# Choosing the biaxial strain in the (0001) plane for a wanted band gap of W4Se5S3 (P3m1)

Target: a band gap of 0.858 eV for W4Se5S3 (P3m1), within 0.006 eV. The biaxial strain in the (0001) plane is varied in SCAN runs with GPAW 26.7.0. The geometries used here were relaxed with PBE+D3(BJ) beforehand. The only available settings are -2, -1, 0, +1 and +2 %.

First run at 0 %: 0.844 eV. That is too low, and one run does not show which way to go, so a second run follows at -1 %: 0.858 eV. That is close enough to the target of 0.858 eV, and the search stops after two runs.